One candidate at a time, the band gap is calculated with HSE06@PBE in GPAW until one of 12 crystals of space group R32 gives 4.198 eV within 0.200 eV. Before these calculations, each structure was relaxed with PBEsol.

The table gives the known mean atomic mass of each candidate.

```
candidate  mean atomic mass (u)
KLiBi2O6                   56.0
SrHfAl2O6                  41.6
YGaO3                      41.3
ZnSiO3                     28.3
CaHfAl2O6                  36.9
BaZrAl2O6                  37.9
CdSiO3                     37.7
YInO3                      50.3
LaYAl2Se6                  75.6
ZrAl2PbO6                  44.8
SrZrAl2O6                  32.9
CaZrAl2O6                  28.1
```

Among crystals of space group R32, those with a higher mean atomic mass have mostly had a smaller band gap in earlier results. The choice follows this trend.

The first candidate, ZnSiO3, gives 5.265 eV. Since the value is above the target, CaHfAl2O6 follows, with its higher mean atomic mass of 36.9 u. It gives 5.787 eV. Contrary to the expected trend, CaHfAl2O6 ends up further from the target. The mean atomic mass does not account for everything. Since the value is above the target, YInO3 follows, with its higher mean atomic mass of 50.3 u. It gives 4.168 eV. The target was 4.198 eV, and this crystal meets it. Search stopped after three runs.